### Screening crystals of four elements by shear modulus

In this exercise, the shear modulus of 12 crystals of four elements is calculated one at a time with PET-MAD-S 1.6 in UPET until one comes within 4.00 GPa of 125.56 GPa. Known from earlier calculations, the mean nearest-neighbour distance of each candidate is given in the following table.

\begin{tabular}{lr}
\hline
candidate & mean nearest-neighbour distance (Å) \\
\hline
SrCdSbF (P4/nmm) & 2.7256 \\
ScInBiN3 (I4mm) & 2.2750 \\
Pt2TeSe2S (Cm) & 2.5099 \\
Ti4AlInN2 (P-3m1) & 2.2897 \\
Ti2IrMoSi4 (Pm) & 2.4684 \\
NbVMo2O8 (P2/m) & 1.9616 \\
In3BAs2P2 (Cm) & 2.3142 \\
Rb3KZnP2 (R3m) & 2.8822 \\
AlGaIn4Sb6 (Cm) & 2.7540 \\
Ca2Y2Sb2C (P-6m2) & 2.7680 \\
Zr2Ta3NbSn2 (Pm) & 2.7428 \\
TaNb2CN2 (Imm2) & 2.1722 \\
\hline
\end{tabular}

Among crystals of four elements, earlier results show that a larger mean nearest-neighbour distance mostly goes with a lower shear modulus. We use this to choose the next candidate.

First, Ti4AlInN2 is calculated, giving 104.44 GPa. The result is too low, so the search moves to a smaller mean nearest-neighbour distance. For TaNb2CN2, with 2.1722 Å, the value is 126.21 GPa. Here the search ends, since this is the crystal we wanted.